A crystal of specified band gap from crystals that contain oxygen

Among 10 crystals that contain oxygen, one with a band gap of 7.7 eV, within 0.2 eV, is sought. Candidates are calculated one at a time with mBJ in VASP. Geometries come from a prior relaxation with PBEsol. The mean atomic mass of each candidate is already known:

| candidate | structure | mean atomic mass (u) |
|---|---|---|
| SiGeSn2O8 | Immm | 38.8 |
| GaAgHg2O4 | P2/m | 80.3 |
| Zn3GaInO6 | R3m | 43.3 |
| Y2O3 | P-3m1 | 45.2 |
| LaPO4 | I4_1/amd | 39.0 |
| Zn2AlIn3O8 | R-3m | 45.0 |
| HfHgCO | P3m1 | 101.8 |
| LuYP2O8 | I-4m2 | 37.8 |
| GaInO3 | P6_3/mmc | 46.5 |
| HfSnPb2O6 | I4mm | 80.8 |

Earlier results for crystals that contain oxygen show that a higher mean atomic mass mostly goes with a smaller band gap. This guides the choice among the candidates. First candidate: HfSnPb2O6, giving 3.4 eV. To bring the value up, LuYP2O8 with a lower mean atomic mass (37.8 u) is calculated next: 7.8 eV. This crystal meets the target 7.7 eV within the tolerance and ends the search after two runs.